### Adjusting thickness of a film with (11-20) faces to reach a target electron affinity in MgZnSeS (P3m1)

This entry records a search for the thickness of a film with (11-20) faces at which MgZnSeS (P3m1) has an electron affinity of 3.34 eV, to within 0.01 eV. All runs use PBE+U in VASP. All calculations start from geometries relaxed with PBE. Only the settings 4.1, 6.1, 8.1 and 10.1 Å were available for the calculations.

Starting at 10.1 Å, the calculation yielded 3.52 eV.

Because the first run was made at the extreme setting and its result was too high, the search can proceed in one direction only. The run at 8.1 Å followed and gave 3.50 eV.

The result moved towards the target without reaching it. A run further on, at 6.1 Å, gave 3.34 eV.

This result falls within the accepted tolerance around the target of 3.34 eV. No further setting was tested.